For Hf3SnO8 (P-4m2), find the pressure at which the minimum direct gap comes to 2.723 eV within 0.010 eV. Each run is a calculation with PBE in SIESTA 5.4.2. The crystal structures were relaxed beforehand with another method, r2SCAN. Only the following settings are available: 0, 2, 4 and 6 GPa.

Run one is made at 0 GPa and gives 2.635 eV. Result of the first run: too low, at an extreme setting. That leaves the settings on one side only. Next: 4 GPa, which gives 2.745 eV.

The runs at 0 GPa and 4 GPa bracket the target. A run at 2 GPa, between them, gives 2.694 eV. Final answer: none of the settings works. The results for 2 GPa and 4 GPa, two neighbouring settings, bracket the target of 2.723 eV, but both lie outside the tolerance. The best is 4 GPa, with 2.745 eV. Linear interpolation reaches the target at roughly 3.1 GPa.